### Tuning the minimum direct gap of GaAlN2 (R3m) by pressure

To establish the pressure at which the minimum direct gap of GaAlN2 (R3m) equaled 4.10 eV to within 0.01 eV, a series of HSE06@PBE calculations was run in GPAW 26.7.0. All calculations used structures previously relaxed with PBEsol. Only the settings 0, 1.5, 3 and 4.5 GPa were available for the calculations.

At 0 GPa, the initial run resulted in 4.03 eV. An extreme setting was used first, and its result was too low. This left settings on one side only. Of these, 1.5 GPa was calculated next, with a result of 4.09 eV. The target of 4.10 eV was thus met within the tolerance, and no further runs were made.